We searched for the pressure that gave SrO (CsCl type) a minimum direct gap of 2.664 eV, within 0.010 eV. The calculations used PBEsol in VASP 6.6.1. Runs were possible only at 0, 5, 10, 15 and 20 GPa.

The search began at 0 GPa, which gave 2.714 eV. The first run had used the setting at one end of the range. Its result was too high. Only settings on one side were left. The next was 5 GPa. It gave 2.662 eV.

This was within the tolerance. The search stopped. An interpolation between the runs placed exactly 2.664 eV at about 4.81 GPa.